**Share of Te replaced by Se and the formation energy of Cd2Pb3Te5 (C2/m)**

The share of Te replaced by Se is varied until the calculated formation energy of Cd2Pb3Te5 (C2/m) comes within 0.01 eV/atom of -0.34 eV/atom. All runs use PBEsol in GPAW. No settings other than 0, 20, 60, 80 and 100 % are accessible to calculation.

The initial run is made at 80 % and gives -0.45 eV/atom. The value lies below the target. To establish the direction, a second run is made at 20 %, with the result -0.34 eV/atom. This result lies within the tolerance, and the search ended.